Which share of S replaced by As gives MgS (wurtzite) a maximum gap near the Fermi level of 3.34 eV, within 0.06 eV? Runs with PBEsol in VASP settle it. The available settings are 0, 2.78, 4.17 and 6.25 %, and no others can be run.

A run at 2.78 % yields 2.18 eV. Too low. One point gives no direction, so the next run is at 6.25 %, with 2.14 eV.

The direction was wrong, so the next run is at 0 %, on the other side. It gives 3.31 eV. This is within the tolerance of the target, so the search ends.